This report tracks a search among 13 crystals of four elements for a minimum direct gap of 4.203 eV within 0.200 eV, using G0W0@PBE in VASP, one candidate per run. The structures used here had been relaxed with PBEsol.

The mean atomic mass is available for all candidates:

\begin{tabular}{lrr}
\hline
candidate & structure & mean atomic mass (u) \\
\hline
ZrAl2PbO6 & P4/mmm & 45 \\
AlGaIn2As4 & Pmm2 & 78 \\
LaAlAsP & P3m1 & 68 \\
Al2Ga4AsP5 & Pmm2 & 47 \\
MgZrB2O6 & R-3 & 23 \\
BaTi2PbO6 & P4/mmm & 54 \\
Sr2TiSnO6 & P4/mmm & 44 \\
NaLi2CuO2 & I4mm & 22 \\
KLaZnH6 & P3m1 & 28 \\
ZrTiPb2O6 & Amm2 & 65 \\
Ba2HfTiO6 & Amm2 & 60 \\
LiRePb2O6 & Fm-3m & 70 \\
BaNa4S2Br2 & P4/mmm & 50 \\
\hline
\end{tabular}

For crystals of four elements, earlier results link a higher mean atomic mass mostly to a smaller minimum direct gap. The next candidate is chosen accordingly. The first candidate is AlGaIn2As4, with a minimum direct gap of 0.923 eV. The value falls short, so we choose a lower mean atomic mass. Sr2TiSnO6, with 44 u, gives 4.064 eV. This is the crystal that was looked for, and the search ends.